# Finding the volume per atom that gives BiS (CsCl type) the wanted pressure

We look for the volume per atom that gives BiS (CsCl type) a pressure of 11.8 GPa, within 1.0 GPa. Each run is a PBE calculation in VASP 6.6.1. You can run the calculation at 20.152, 22.479, 22.938, 23.397, 24.544, 25.232, 32.07 and 32.071 Å³, but at no other setting.

The search starts at 24.544 Å³, with a result of −4.2 GPa.

With 23.397 Å³ we get −1.5 GPa. We chose this setting because the last value was too low and a smaller volume means a higher pressure.

A linear estimate from the last two runs gives about 17.747 Å³. The nearest setting available is 20.152 Å³. There we get 12.4 GPa.

At 20.152 Å³ we get 12.4 GPa. This meets the target of 11.8 GPa. It took three runs.